## Candidates among crystals of space group P-4m2 for a required volume per atom

To find which of 13 crystals of space group P-4m2 has a volume per atom of 24.989 Å³ within 0.600 Å³, calculations with PET-OMat-S in UPET 0.3.1 were carried out candidate by candidate.

The following table gives the known mean atomic mass of every candidate.

| candidate | mean atomic mass (u) |
|---|---|
| Zr8N5 | 61.53 |
| NaLi2AgSe2 | 50.45 |
| Li2FeCoP2 | 31.77 |
| Al2SbAs | 62.66 |
| CdCuS2 | 60.02 |
| GaBSb2 | 81.01 |
| AlPN2 | 21.49 |
| HfSiGe2 | 87.96 |
| KLiMoN2 | 34.00 |
| Si4GeC3 | 27.63 |
| Si11Ge | 31.80 |
| MnFeNi3Pd3 | 75.77 |
| LaPr3Mg8 | 63.01 |

The selection was guided by earlier results for crystals of space group P-4m2, in which a higher mean atomic mass is mostly accompanied by a larger volume per atom.

1. The search was begun with CdCuS2, for which 21.566 Å³ was obtained.
2. A crystal with a higher mean atomic mass was needed after this low value, and GaBSb2, at 81.01 u, was calculated, giving 23.845 Å³.
3. This result is too low, so a candidate with a higher mean atomic mass was taken next: HfSiGe2, with a mean atomic mass of 87.96 u. It gave 25.050 Å³.

This crystal was therefore identified as the one sought, after three runs.